One at a time, 15 films with (100) faces that contain phosphorus are calculated with HSE06@PBE in GPAW 26.7.0 until one has an ionisation energy of 5.549 eV, within 0.040 eV. The structures had been relaxed beforehand with PBE. Each candidate has a known band gap from earlier calculations. They are as follows.

| candidate | crystal structure | film | band gap (eV) |
|---|---|---|---|
| In3AsP2(100) | I-4m2 | 4.3 Å | 2.30 |
| LiBeP(100) | P4/nmm | 5.4 Å | 1.48 |
| Al3B2P5(100) | Imm2 | 7.2 Å | 1.68 |
| GaIn2P3(100) | I-4m2 | 4.1 Å | 2.24 |
| GaInP2(100) | Pmn2_1 | 4.0 Å | 2.73 |
| GaIn2AsP2(100) | Imm2 | 8.3 Å | 1.85 |
| GaPO4(100) | I-4 | 10.0 Å | 4.96 |
| Ga4InP5(100) | Imm2 | 4.0 Å | 2.60 |
| Al5As4P(100) | Imm2 | 6.0 Å | 0.93 |
| Ga6AsP5(100) | C2 | 5.9 Å | 1.00 |
| Ga2InAsP2(100) | – | 8 Å, As at the surface | 1.93 |
| Al2InAs2P(100) | Imm2 | 8.2 Å | 1.92 |
| GaPSe4(100) | I-4 | 9.0 Å | 2.10 |
| Ga4AsP2N(100) | – | 8 Å, N at the surface | 2.07 |
| Al5P4N(100) | Imm2 | 3.7 Å | 2.91 |

Among films with (100) faces that contain phosphorus, a larger band gap has mostly gone with a higher ionisation energy in earlier results. The search uses this as a guide, within films with (100) faces that contain phosphorus. GaPO4(100) is calculated first and gives 9.786 eV. Above the target, so the search moves to a smaller band gap. LiBeP(100), with 1.48 eV, gives 4.890 eV. Joining the last two points with a straight line gives a band gap near 1.95 eV. Ga2InAsP2(100), with 1.93 eV, is nearest among the rest and gives 5.524 eV. That result meets the target of 5.549 eV, and the search stops after three runs.